**Search among films that contain lanthanum for a given ionisation energy**

Task: find which of 13 films that contain lanthanum has an ionisation energy of 6.347 eV, within 0.100 eV. The ionisation energy is calculated for one candidate at a time with r2SCAN in the unnamed plane-wave code.

From earlier calculations, the candidates have the following values of band gap:

| candidate | crystal structure | film | band gap (eV) |
|---|---|---|---|
| LaSO(110) | Cmce | 10.7 Å | 2.2 |
| LaClO(101) | P4/nmm | 14.2 Å | 4.5 |
| La3LuO6(010) | Cm | 7.7 Å | 3.2 |
| LaAlO3(11-20) | R-3c | 5.4 Å | 4.2 |
| KLaTiO4(100) | P4/nmm | 7.6 Å | 3.4 |
| LaAs2(001) | P2_1/c | 10.2 Å | 0.5 |
| La5As4P(010) | Immm | 6.1 Å | 0.4 |
| LaSbO4(010) | Pbcn | 19.4 Å | 3.5 |
| KLaHf2O6(100) | I-42m | 11.4 Å | 4.3 |
| LaCoSi(100) | P4/nmm | 4.0 Å | 0.4 |
| LaBiO4(001) | C2/c | 8.3 Å | 1.2 |
| LaAgSO(100) | P4/nmm | 16.4 Å | 1.4 |
| LaH3(110) | Fm-3m | 9.7 Å | 1.0 |

In earlier results on films that contain lanthanum, band gaps and ionisation energies mostly rise together, a larger band gap going with a higher ionisation energy. The search relies on this. The first candidate is KLaTiO4(100), with an ionisation energy of 4.760 eV. Next, with a larger band gap: LaClO(101) (4.5 eV), giving 6.413 eV. The crystal therefore meets the target 6.347 eV, which completes the search.